## Selecting from films with (11-20) faces by electron affinity

For 11 films with (11-20) faces, RPBE calculations in VASP 6.6.1 determine the electron affinity one crystal at a time until one matches 3.357 eV within 0.070 eV. All structures use geometries that PBE relaxed beforehand.

From earlier calculations, the band gap of every candidate is known:

<table>
<tr><th>candidate</th><th>crystal structure</th><th>film</th><th>band gap (eV)</th></tr>
<tr><td>Ga2InAs2P(11-20)</td><td>P3m1</td><td>10.3 Å</td><td>1.0</td></tr>
<tr><td>Ga2SbAs(11-20)</td><td>R3m</td><td>8.5 Å</td><td>0.8</td></tr>
<tr><td>YAlO3(11-20)</td><td>R-3c</td><td>10.6 Å</td><td>4.1</td></tr>
<tr><td>GeTe(11-20)</td><td>R3m</td><td>16.9 Å</td><td>0.7</td></tr>
<tr><td>AlInCdO4(11-20)</td><td>R3m</td><td>8.4 Å</td><td>1.2</td></tr>
<tr><td>SrCaBr4(11-20)</td><td>R-3m</td><td>7.8 Å</td><td>3.6</td></tr>
<tr><td>MgZnSeS(11-20)</td><td>P3m1</td><td>8.1 Å</td><td>2.7</td></tr>
<tr><td>AlInAsP(11-20)</td><td>P3m1</td><td>10.3 Å</td><td>1.3</td></tr>
<tr><td>GaInSbAs(11-20)</td><td>R3m</td><td>4.4 Å</td><td>1.3</td></tr>
<tr><td>PbAs2O6(11-20)</td><td>P-31m</td><td>5.0 Å</td><td>3.3</td></tr>
<tr><td>GaAlSb2(11-20)</td><td>R3m</td><td>8.8 Å</td><td>0.8</td></tr>
</table>

For films with (11-20) faces, earlier results link a larger band gap to a smaller electron affinity in most cases, and the choice of the next candidate follows this trend.

We start with GeTe(11-20), whose electron affinity comes out as 3.969 eV.

To bring the value down, the next candidate is AlInAsP(11-20), with a larger band gap of 1.3 eV. It gives 3.834 eV.

From a straight line through the last two points, the target lies at a band gap near 3.4 eV. The nearest remaining crystal, PbAs2O6(11-20) at 3.3 eV, returns 3.383 eV.

That matches the target of 3.357 eV within the tolerance, and the search ends after three runs.